The question addressed here is at which biaxial strain in the (0001) plane the mean nearest-neighbour distance of SiSn3O8 (R-3) comes to 1.9626 Å, allowing a deviation of 0.0020 Å. Calculations with rigid-ion Morse, run in LAMMPS, are used to answer it. Runs can be carried out at 0, +0.8, +1.6 and +2.4 % and at no other settings.

A first calculation at 0 % returns 1.9234 Å.
The result up to here was too low. Given that stretching a crystal usually moves its atoms apart, the appropriate next setting was +1.6 %, and it gave 1.9489 Å.
According to a linear estimate based on the last two runs, the target is reached at about +2.46 %. The nearest available setting is +2.4 %, where the result is 1.9618 Å.
This meets the target of 1.9626 Å within the tolerance, and the search stopped after three runs in total.